Out of 10 films that contain indium, which one has an electron affinity of 3.490 eV, to within 0.040 eV? I calculated the candidates one by one with PBEsol in GPAW. All structures used here come from an earlier relaxation with LDA.

The band gap values below come from earlier calculations, one for each candidate.

```
candidate       crystal structure                     film  band gap (eV)
GaInN2(11-20)                P3m1                    5.0 Å          0.631
GaInAsN(11-20)                R3m                    3.6 Å          1.559
AlInSbP(11-20)                R3m                    4.2 Å          1.743
AlInS3(10-10)            P6_3/mmc                   13.5 Å          0.773
ScInCu2O4(010)               C2/m                    8.1 Å          0.828
GaInSb2(11-20)                R3m                    8.9 Å          0.726
InCuPI(11-20)                 R3m                   14.5 Å          0.856
In5Bi2Sb3(110)                  –  11 Å, Bi at the surface          0.470
InCuTe2(110)                I-42d                    6.5 Å          0.264
InSb(110)                       –  11 Å, Sb at the surface          0.543
```

To choose the next candidate, it helps that for films that contain indium a larger band gap has mostly gone with a smaller electron affinity in earlier results.

First up is GaInSb2(11-20), and its electron affinity is 3.760 eV. This is too high. Going to a larger band gap leads to InCuPI(11-20), at 0.856 eV, which gives 3.843 eV. For InCuPI(11-20) the result moved away from the target, which shows that the band gap alone is not a reliable guide. Since the result is too high, I moved to a crystal with a larger band gap, namely GaInAsN(11-20) (1.559 eV), which gives 3.585 eV. That is too high, so the next candidate should have a larger band gap: AlInSbP(11-20), with 1.743 eV. It gives 3.518 eV. This crystal matches the target within tolerance, which ends the search.